Which of the crystals that contain titanium has the bulk modulus we want?

We search 14 crystals that contain titanium for one with a bulk modulus of 175.10 GPa, allowing 5.00 GPa either way. Each candidate is calculated on its own, with PET-OMat-S in UPET.

From earlier calculations we already know the mean nearest-neighbour distance of each candidate. Here they are:

| candidate | structure | mean nearest-neighbour distance (Å) |
|---|---|---|
| Hf2TiCN2 | P-3m1 | 2.2332 |
| Ti3W3C5 | Cm | 2.0815 |
| Ti2Al5Co | P4/mmm | 2.6886 |
| TiRu2W | P4/mmm | 2.6511 |
| TiNbSi2 | Pmm2 | 2.6082 |
| Ti2RhRu | P4/mmm | 2.6773 |
| Ti4TaC5 | R-3m | 2.1777 |
| ZrTi3Si4 | Pm | 2.5177 |
| Ti3WSi8 | Amm2 | 2.4952 |
| TiFe6Si6 | P6/mmm | 2.3990 |
| TiCuRu2 | P4/mmm | 2.6127 |
| ZrTiTaN3 | P3m1 | 2.1911 |
| TiWN | I4_1md | 2.0442 |
| TiNb2CN2 | Amm2 | 2.2189 |

Earlier results for crystals that contain titanium show that those with a larger mean nearest-neighbour distance mostly have a lower bulk modulus. We use this to guide our choice. For Ti4TaC5, the first one we try, the bulk modulus is 257.88 GPa. To bring the value down, we go to a crystal with a larger mean nearest-neighbour distance: Ti3WSi8, at 2.4952 Å. This gives 139.54 GPa. Following a straight line through the two latest results, we want a mean nearest-neighbour distance near 2.3998 Å. TiFe6Si6, with 2.3990 Å, is the closest one left. It gives 178.14 GPa. That is the crystal we wanted. The search ends here.